## A search among crystals of three elements for a specified minimum direct gap

The aim is to find, among 12 crystals of three elements, a crystal whose minimum direct gap is 1.861 eV to within 0.200 eV. Candidates are calculated one after another using GLLB-SC in GPAW. Prior to these calculations, all structures were relaxed using HSE06.

Each candidate is listed below together with its known mean atomic mass.

```
candidate,mean atomic mass (u)
ScVO4 (I4_1/amd),26.65
InCuTe2 (I-42d),108.39
GaCuO2 (R-3m),41.32
ZnGeO3 (R-3),37.20
ZnSnO3 (R3c),46.42
InAgO2 (R-3m),63.67
YTaO4 (P2/c),55.64
AlGa2N3 (P3m1),34.74
MgCN2 (R-3m),16.08
Sr3SiO (Imma),61.39
Al3BP4 (Amm2),26.96
Mg5TeSe4 (I4/m),56.50
```

The selection is guided by a trend seen in earlier results for crystals of three elements: those with a higher mean atomic mass tend to have a smaller minimum direct gap.

1. Calculation begins with GaCuO2, which gives 2.955 eV.
2. The result is too high, so a crystal with a higher mean atomic mass is taken next: YTaO4, with a mean atomic mass of 55.64 u. It gives 7.151 eV.
3. YTaO4 does not follow the expected trend: its result lies further from the target. This shows that mean atomic mass is not all that counts. The search continues. Being too high, the last result points to a higher mean atomic mass. InCuTe2, with 108.39 u, is calculated next and gives 0.704 eV.
4. Since the value falls short of the target, the next candidate has a lower mean atomic mass. This is InAgO2 (63.67 u), which yields 2.049 eV.

This is the crystal that was sought, and the search ends here.